## Setting the band gap of InSe (C2/m) by variation of share of Se replaced by S

A search was made for the share of Se replaced by S that brought the band gap of InSe (C2/m) to 1.507 eV, within 0.006 eV, using calculations with r2SCAN+D4 in VASP. Structural relaxation had been carried out separately, with r2SCAN+D3(BJ), prior to these calculations. The calculations were restricted to 0, 25, 50, 75 and 100 %, and no other settings were available.

The first run, at 0 %, gave 1.341 eV.

Because the opening run sat at an extreme of the range and its result fell short of the target, the search continued from the one side left open. Setting 25 % was tried next and yielded 1.413 eV.

A linear estimate put the target at approximately 58 %. The closest setting that could be used was 50 %, where the result was 1.503 eV.

As this was within the tolerance, the search stopped at that point.